Target: a minimum direct gap of 1.681 eV, within 0.070 eV, among 15 crystals of four elements. Each candidate is calculated separately with rVV10 in Quantum ESPRESSO 7.5. We already have the formation energy for all candidates from earlier calculations:

| candidate | formation energy (eV/atom) |
|---|---|
| ScGaBN3 (Amm2) | -0.580 |
| BaAlSiH (P3m1) | -0.490 |
| Al2B2AsN3 (Pmm2) | -0.437 |
| CdPbPF (P4/nmm) | -0.883 |
| GeBi2Sb2S7 (P3m1) | -0.419 |
| Ge4TeSeS2 (Pm) | -0.275 |
| CaCdPF (P4/nmm) | -1.814 |
| Sn4TeSeS2 (Pm) | -0.472 |
| AlGaBN3 (Amm2) | -0.598 |
| WMoTe2Se2 (P-6m2) | -0.264 |
| GeBi3SbTe7 (P3m1) | -0.186 |
| ScPbPI2 (P-6m2) | -0.681 |
| PtGeSe2S2 (P2/m) | -0.371 |
| AlGaB2As4 (Pmm2) | 0.382 |
| AlGaB2N4 (Pmm2) | -0.692 |

Guide for the choice: in earlier results for crystals of four elements, those with a higher formation energy mostly have a smaller minimum direct gap.

Starting with AlGaBN3, the calculated minimum direct gap is 2.036 eV. That's too high, so next is a crystal with a higher formation energy: Ge4TeSeS2, at -0.275 eV/atom. It gives 0.768 eV. A linear estimate from the two most recent results suggests a formation energy of approximately -0.508 eV/atom. The nearest remaining candidate is BaAlSiH, with -0.490 eV/atom, which yields 1.182 eV. Too low. Going to a lower formation energy, I picked ScGaBN3 (-0.580 eV/atom), which gives 1.324 eV. Nothing found after four runs. The goal was 1.681 eV, and the results point to a formation energy somewhere between -0.598 eV/atom and -0.580 eV/atom. No candidate left to try sits in that range. The nearest value came from AlGaBN3, with 2.036 eV.